Among 9 crystals of space group Cm, we seek one whose minimum direct gap is 4.27 eV within 0.10 eV, calculating candidates one by one with PBE in VASP 6.6.1. The following table collects the formation energy of each candidate from earlier calculations.

```
candidate	formation energy (eV/atom)
Al5GaAs4P2	-0.504
GaAl3N4	-1.171
AlGa4Sb3AsP	-0.227
BaMgBr2F2	-2.798
TaNbAg2O6	-1.926
B6PN5	-0.731
Al3GaB2P6	-0.335
Al3Ga3In2N8	-0.609
Al2GaIn2As5	-0.349
```

Within crystals of space group Cm, those with a higher formation energy have mostly shown a smaller minimum direct gap in earlier results, and the selection follows this rule.

The search opens with Al2GaIn2As5, at 0.37 eV. This is too low, so a crystal with a lower formation energy is next: BaMgBr2F2, with −2.798 eV/atom. It gives 4.21 eV. This crystal is the one sought, which ends the search after two runs.